**How the share of S replaced by O can bring Zn2AlAgS4 (I-42m) to a wanted lattice parameter a**

At which share of S replaced by O does the lattice parameter a of Zn2AlAgS4 (I-42m) come to 4.93 Å, within 0.03 Å? This question is answered here with LDA calculations in CP2K 2026.2. Only the settings 0, 25, 50, 75 and 100 % were available for the runs.

The first run, at 100 %, gives 4.73 Å. A value below the target was obtained in the first run, which used a setting at one end of the range. The search is therefore continued on the one remaining side, with 75 %. The result is 4.94 Å. This meets the target of 4.93 Å within the tolerance, which brought the search to an end. Interpolation between the runs places exactly 4.93 Å at roughly 76.2 %.